Among 10 crystals of space group P6_3/mmc that contain cobalt, a crystal with a density of 8.975 g/cm³ (tolerance 0.300 g/cm³) is sought. Each candidate is calculated separately with r2SCAN in VASP. The mean atomic mass of each candidate is already known and is listed below.

| candidate | mean atomic mass (u) |
|---|---|
| CrCoGe | 61.19 |
| InCo2 | 77.56 |
| Al5Co2 | 36.11 |
| CsCoCl3 | 59.64 |
| MnCoGe | 62.17 |
| Co2Si | 48.65 |
| CoPtSi | 94.03 |
| Co | 58.93 |
| TaCo2 | 99.61 |
| BaCoO3 | 48.85 |

Selection rule, valid for crystals of space group P6_3/mmc that contain cobalt: a higher mean atomic mass mostly indicates a higher density, according to earlier results.

Starting with Al5Co2, the calculation yields a density of 4.462 g/cm³. To raise the result, MnCoGe is chosen, whose mean atomic mass is higher (62.17 u). Its value is 8.108 g/cm³. Below target. Selecting a higher mean atomic mass: InCo2, mean atomic mass 77.56 u, result 8.935 g/cm³. The search is complete: the crystal sought has been identified after three runs.